## Identifying a crystal with a specified maximum zone-centre phonon frequency without LO shift among crystals of four elements

The aim was to find which of 15 crystals of four elements has a maximum zone-centre phonon frequency without LO shift of 566 cm⁻¹, within 20 cm⁻¹. Candidates were calculated one after another using MACE-MPA-0 in MACE 0.3.16. Earlier calculations provide the bulk modulus for every candidate. These values are given in the following table.

```
candidate    structure  bulk modulus (GPa)
Pb4Te2SeS         P2/m               41.61
ZnAg2SnO4        P-3m1               95.90
Sc2TiAlO6          R32              148.02
Al3SbAsP            Cm               74.17
TiNi2PdGe4          Pm              112.82
LiMg6InO8       P4/mmm              148.06
Co2Ni2SiGe3         Pm              149.37
Ti2CoAuGe2      Pmn2_1              160.33
NaLiNbO2          P3m1               78.74
Hf4Al2CO         P-3m1              138.91
Mg3Zn4CdTe8         Pm               39.57
LiLaTi2O6       P4/mmm              190.28
Mg2BeSeS2         P3m1               55.13
LuScAl2O6       P4/mmm              208.59
SrY4PbO8          Amm2              103.03
```

Among crystals of four elements, a higher bulk modulus mostly goes with a higher maximum zone-centre phonon frequency without LO shift, according to earlier results. We use this to guide the search.

1. Sc2TiAlO6 was calculated first and gave a maximum zone-centre phonon frequency without LO shift of 755 cm⁻¹.
2. The last result exceeded the target. We therefore moved to a lower bulk modulus and calculated SrY4PbO8 (103.03 GPa), obtaining 552 cm⁻¹.

It is therefore the crystal that was looked for. The search required two runs.